This search seeks the biaxial strain in the (110) plane at which the volume per atom of GaAs (zinc blende) equals 22.9 Å³ within 0.1 Å³, computed with Tersoff in LAMMPS. The accessible settings are restricted to -1, 0, +1 and +2 %.

At -1 %, the result is 22.3 Å³. Because stretching a crystal usually gives it more volume, a value that is too low points to +1 %. It gives 22.9 Å³. With this result within tolerance, the search for 22.9 Å³ ends.